# Adjustment of biaxial strain in its plane to reach a target film height in TiSeS (single layer)

To establish the biaxial strain in its plane that gives TiSeS (single layer) a film height of 2.921 Å, within 0.005 Å, a series of PET-OMat-S calculations is run in UPET. Calculations are available only at 0, +1, +2 and +3 %.

The search begins at +1 %, where the result is 2.952 Å. This is above the target. As a single run does not show which direction to take, a second run is made at +3 %. It gives 2.887 Å.

The last two results, joined by a straight line, point to about +2.0 %. The nearest available setting is used, at +2 %, and gives 2.919 Å. This lies within the tolerance, and no further runs are required.